Screening crystals of two elements for a target bulk modulus

Which of 14 crystals of two elements has a bulk modulus of 30.95 GPa within 5.00 GPa? Bulk modulus is calculated one candidate at a time with revPBE in GPAW.

Each candidate's mean nearest-neighbour distance is already known from earlier calculations:

```
candidate,structure,mean nearest-neighbour distance (Å)
TiCo,CsCl type,2.60
ZnO,rock salt,2.18
TaGe,P6_3/mmc,2.57
AlSb,wurtzite,2.71
ScBi,rock salt,3.04
MgO,wurtzite,2.01
Mg2Pt,antifluorite,2.74
MgTe,wurtzite,2.84
SiGe7,P-43m,2.48
InAs,zinc blende,2.70
SiGe,wurtzite,2.44
AlN,zinc blende,1.92
PbTe,rock salt,3.31
ScSb,rock salt,2.96
```

For crystals of two elements, earlier results link a larger mean nearest-neighbour distance mostly to a lower bulk modulus. The choice of candidates follows this.

1. TiCo first. Its bulk modulus comes out as 157.44 GPa.
2. Above the target, so a larger mean nearest-neighbour distance is tried next. PbTe, at 3.31 Å, gives 35.43 GPa.

Match found after two runs: this crystal meets 30.95 GPa within tolerance.